# Crystals of space group P-4m2 screened by maximum zone-centre phonon frequency without LO shift

Here the question is which of 16 crystals of space group P-4m2 reaches a maximum zone-centre phonon frequency without LO shift of 627 cm⁻¹, give or take 20 cm⁻¹. The maximum zone-centre phonon frequency without LO shift is computed for one candidate at a time, with PBE in CP2K.

Earlier calculations provide the volume per atom of all candidates, listed here.

```
candidate   volume per atom (Å³)
AlInP2                      23.6
RbCaInP2                    35.4
TaSiGe2                     24.0
LaTaO4                      12.8
Al4AsP3                     21.6
ZrTiPd2Sn2                  21.2
In2SbAs                     33.3
ZrHfSe4                     24.2
InBN2                       10.3
ZrSiGe2                     25.6
CuInS2                      22.0
Cd2SeS                      28.0
GaAlN2                      11.2
AlBiSb2                     37.1
ZrHfO4                      11.4
ScInN2                      15.4
```

We can use a trend from earlier results for crystals of space group P-4m2: those with a larger volume per atom mostly show a lower maximum zone-centre phonon frequency without LO shift.

First, ZrHfSe4 is calculated, with a result of 226 cm⁻¹. The value is too low. InBN2, whose volume per atom is smaller at 10.3 Å³, comes next and gives 866 cm⁻¹. We next take ScInN2, whose volume per atom of 15.4 Å³ is closest to the linear estimate of 15.5 Å³ from the last two results. It gives 571 cm⁻¹. A linear estimate from the last two results places the target near a volume per atom of 14.4 Å³. The nearest remaining candidate is LaTaO4 (12.8 Å³), which yields 634 cm⁻¹. With this result inside the tolerance, the search stops here, after four runs.